In this example, the question is which of 11 crystals that contain cadmium has a degree of spin polarisation near the Fermi level of 100.3 %, within 3.0 %. We calculate the degree of spin polarisation near the Fermi level for one candidate at a time, using r2SCAN in the unnamed plane-wave code.

Before starting, here is the mean atomic mass of each candidate, which is already known.

\begin{tabular}{lrr}
\hline
candidate & structure & mean atomic mass (u) \\
\hline
CdCu2SnO4 & P-3m1 & 52.78 \\
VCd2Ge & P4/mmm & 87.10 \\
MgCd2CoO4 & P3m1 & 46.51 \\
Pr3CdC & Pm-3m & 109.43 \\
MgCdCu2O4 & Pm & 40.98 \\
HfCdCu2O4 & P-3m1 & 60.25 \\
GdCd & CsCl type & 134.83 \\
MgCd2NiO4 & P3m1 & 46.48 \\
VCd3 & I4/mmm & 97.04 \\
Mn3CdGe2 & P6/mmm & 70.41 \\
CdNiO2 & P3m1 & 50.78 \\
\hline
\end{tabular}

What do earlier results for crystals that contain cadmium tell us? Mostly, a higher mean atomic mass goes together with a lower degree of spin polarisation near the Fermi level, and we will let this guide the choice.

As a first try, MgCd2NiO4 gives 88.0 %. That falls short, so the next candidate is MgCdCu2O4, with a lower mean atomic mass of 40.98 u. Its result is 99.8 %. This is the crystal we were looking for, so the search is finished.